**Finding the share of Pt replaced by Ru at which Pt (fcc) attains a chosen shear modulus**

At what share of Pt replaced by Ru does Pt (fcc) reach a shear modulus of 111.8 GPa, within 8.0 GPa? I addressed this with a series of PET-OMAD-S calculations in UPET. Calculations can be carried out only at the following settings: 0, 25, 50, 75 and 100 %.

I started the search at 50 %, which gave 162.6 GPa. The result is too high, but one point cannot show the direction of change, so I added a run at 0 %. This gave 39.7 GPa. The last two runs, joined by a straight line, point to about 29 %. At 25 %, the closest available setting, I obtained 114.8 GPa. The result agrees with the target within the tolerance, and the search was complete after three runs.